To find the biaxial strain in the (110) plane that gives W (bcc) a density of 19.218 g/cm³ within 0.030 g/cm³, I ran a series of EAM calculations with LAMMPS 22 Jul 2025. I could run the calculations only at the following settings: 0, +0.75, +1.5 and +2.25 %.

At 0 %, the first calculation yielded 19.721 g/cm³.

The last result was too high, and because stretching a crystal usually lowers its density, the following run used +0.75 %. It returned 19.543 g/cm³.

From a straight line through the previous two runs, I estimated about +2.12 %. The nearest setting available was +2.25 %, where the value came out as 19.205 g/cm³.

This is within the tolerance, so the search ended there after three runs.